**A search for a wanted band gap among crystals of space group Ibam**

This search covers 10 crystals of space group Ibam. The target band gap is 6.96 eV, with a tolerance of 0.20 eV. One candidate at a time is calculated with r2SCAN+rVV10, using VASP.

The table below gives the volume per atom for each candidate. These values come from earlier calculations.

```
candidate,volume per atom (Å³)
GeS2,25.48
SnSe2,32.56
SiTe2,34.69
CdCl2,26.66
SiSe2,27.92
BeCl2,21.58
SnS2,28.89
SiS2,24.19
BeBr2,26.14
GeSe2,29.10
```

Among crystals of space group Ibam, a larger volume per atom mostly goes with a smaller band gap. Earlier results show this. We use it to choose the next candidate.

1. The first crystal tried is GeSe2. The result is 1.14 eV.
2. This result is too low. A crystal with a smaller volume per atom is tried next. That is SiS2, with a volume per atom of 24.19 Å³. It gives 3.11 eV.
3. The result is too low. The search moves to a smaller volume per atom. The next candidate is BeCl2, at 21.58 Å³. It yields 6.99 eV.

The value meets the target of 6.96 eV. The search ends with this crystal.